### Matching a wanted volume per atom within a set of crystals that contain silver

Which of 10 crystals that contain silver has a volume per atom of 11.531 Å³, within 0.600 Å³? We calculate the volume per atom for one candidate at a time, with r2SCAN in VASP.

The mean atomic mass is already known for every candidate. The table lists it.

\begin{tabular}{lrr}
\hline
candidate & structure & mean atomic mass (u) \\
\hline
ZnCuAgSnSe4 & C2 & 83.92 \\
Ag3PTe4 & I-42m & 108.12 \\
CdAg2SiTe4 & Ama2 & 108.33 \\
In5Ag4Au2Sn & Cm & 126.52 \\
InCuAg4Sn2 & Pm & 105.91 \\
Ag2HgI4 & P-42m & 131.99 \\
VAgO3 & R-3 & 41.36 \\
Nb3AlAgMo3 & Pmm2 & 87.68 \\
AlAg3 & Pmmn & 87.65 \\
InAgS2 & Pmn2\_1 & 71.70 \\
\hline
\end{tabular}

Earlier results for crystals that contain silver show a pattern. Those with a higher mean atomic mass mostly have a larger volume per atom. We use this to choose the next candidate.

The search begins with AlAg3, which gives 16.627 Å³. This lies above the target. So we move to a lower mean atomic mass. ZnCuAgSnSe4 has 83.92 u and gives 24.680 Å³. The result for ZnCuAgSnSe4 moved away from the target, against the rule of thumb. So the mean atomic mass is not all that counts. We continue the search. We're above the target, so we pick VAgO3, whose mean atomic mass of 41.36 u is lower. That gives 11.868 Å³. VAgO3 meets the target with 11.868 Å³. The search took three runs.